### Which share of S replaced by Te yields the wanted band gap for MgCdS2 (P3m1)

Runs with PBE in GPAW 26.7.0 search for the share of S replaced by Te that brings the band gap of MgCdS2 (P3m1) to 1.6 eV, within 0.1 eV. The available settings are 0, 16.7, 50, 83.3 and 100 %, and nothing in between can be run.

At 0 %, the first result is 1.9 eV.

Already at an end of the range, the first run gave a value that is too high. That leaves settings on one side only. Next is 50 %, which gives 1.4 eV.

By a linear estimate, the target lies near 30 %. The next run uses the nearest setting, 16.7 %, and returns 1.6 eV.

That is within the tolerance of the target, so the search ends.